## Locating a prescribed work function within films with (100) faces that contain tin

Which of 12 films with (100) faces that contain tin has a work function of 4.06 eV, within 0.06 eV? The work function is calculated with PBE in GPAW, one candidate at a time. From earlier calculations, the mean nearest-neighbour distance is known for each candidate. The values are:

```
candidate        crystal structure                     film  mean nearest-neighbour distance (Å)
Mg6SiGeSn(100)                Imm2                    6.9 Å                                2.756
BaSn(100)                     Cmcm                   10.7 Å                                3.273
Sn(100)                          –  12 Å, Sn at the surface                                3.026
Si2Ge2SnC(100)                Imm2                    5.8 Å                                2.112
SiSn(100)                    I-4m2                    8.0 Å                                2.746
GaSn(100)                        –  11 Å, Sn at the surface                                2.895
LuYAlGe2Sn(100)                  –  10 Å, Lu at the surface                                2.786
Cu2AuSn(100)                  Ama2                    4.4 Å                                2.663
Ge2Sn3(100)                 P4/mbm                    8.0 Å                                2.842
Cu2AgAuSn2(100)               I4mm                    4.2 Å                                2.612
Y2AlGe2Sn(100)                   –   10 Å, Y at the surface                                2.862
Sn3TeSe2(100)                 Immm                    6.5 Å                                2.939
```

The search is guided by earlier results for films with (100) faces that contain tin, in which a larger mean nearest-neighbour distance mostly came with a smaller work function.

Run 1: SiSn(100), with a work function of 4.25 eV. Too high. A crystal with a larger mean nearest-neighbour distance is chosen, Ge2Sn3(100) (2.842 Å), and gives 4.14 eV. Fitting a straight line to the last two points places the target near a mean nearest-neighbour distance of 2.912 Å. GaSn(100), with 2.895 Å, is nearest among those left and yields 4.03 eV. The crystal meets the criterion, so no further candidate is needed. Total: three runs.